Calculations with PBE in Quantum ESPRESSO 7.5 are used to find out at which biaxial strain in the (0001) plane the density of HfTiC2 (R-3m) equals 9.411 g/cm³, within 0.020 g/cm³. Only the following settings are available for runs: -2.25, -1.5, -0.75 and 0 %.

The run at 0 % comes first and gives 9.113 g/cm³.

Our current result is too low. We know that stretching a crystal usually lowers its density, and this tells us to move to −0.75 %. There the value is 9.212 g/cm³.

If the value changes linearly, the target lies at about −2.26 %. So we take −2.25 %, the nearest setting, and find 9.417 g/cm³.

That is within the tolerance, and the search is complete.

The table below lists every run described above, in the order in which it was carried out.

| strain (%) | density (g/cm³) |
|---|---|
| 0 | 9.113 |
| −0.75 | 9.212 |
| −2.25 | 9.417 |